The task is to find, among 11 crystals of space group Cmmm, one with a formation energy of -1.82 eV/atom ± 0.10 eV/atom. Candidates are calculated one after another with r2SCAN in VASP 6.6.1. The following table lists the candidates with their mean atomic mass, which is known beforehand.

| candidate | mean atomic mass (u) |
|---|---|
| Zr2TiPb3O9 | 66.39 |
| Na2YTe2F | 68.18 |
| Zr2HfPb3O9 | 75.10 |
| ZrTa3C4 | 85.26 |
| Zr2VWO8 | 45.44 |
| NiCu9Pt2 | 85.06 |
| BiVO4 | 53.99 |
| NbAl6W | 54.83 |
| AuRh3 | 126.43 |
| Ta2PdO6 | 62.70 |
| BaCa2Ti3O9 | 33.67 |

For crystals of space group Cmmm, earlier results suggest that the mean atomic mass and the formation energy mostly rise together. Candidates with a higher mean atomic mass are therefore expected to have a higher formation energy. Candidate 1 is NbAl6W, giving -0.31 eV/atom. Since the value is too high, the next crystal should have a lower mean atomic mass. The choice is BaCa2Ti3O9, at 33.67 u, and it yields -3.43 eV/atom. A linear estimate from the last two results places the target near a mean atomic mass of 44.59 u. The closest remaining candidate is Zr2VWO8, with 45.44 u, which yields -3.03 eV/atom. The result lies below the target, which points to a higher mean atomic mass. The next candidate is BiVO4, with 53.99 u, and it gives -1.80 eV/atom. The deviation is within the tolerance. The crystal sought has therefore been found after four runs.